For Fe3Co2Ni7 (P-4m2), the goal is a strain normal to the plane of -2.92 % within 0.30 %, and the biaxial strain in the (001) plane that gives it is sought through PBEsol calculations in VASP 6.6.1. Only the settings -2.4, -1.2, +1.2 and +2.4 % were available for the runs.

With the setting at -1.2 %, the first result is 1.42 %.

With the value too high, the choice of the next setting follows from the fact that a crystal that is stretched in a plane usually gets thinner across it. It is +2.4 %, with a result of -2.88 %.

That result lies close enough to -2.92 %, so no further run is needed.